This example shows how to search for the pressure that brings the volume per atom of Al3Co2CuW2 (Pmmm) to 12.70 Å³, within 0.04 Å³. Each run is a PBE calculation in VASP. Only the following settings are available for the runs: 0, 4, 8 and 12 GPa.

We begin at 0 GPa, which gives 13.46 Å³. With the value currently too high, we can use the fact that pressure lowers the volume per atom. This points us to 4 GPa, which gives 13.18 Å³.

Fitting a straight line to the last two runs puts the target at about 10.9 GPa. Running at the nearest available setting, 12 GPa, we obtain 12.71 Å³. That falls within the tolerance, and the search is complete.

Here, in order, is the full list of runs that we have just worked through.

```
pressure (GPa)	volume per atom (Å³)
0	13.46
4	13.18
12	12.71
```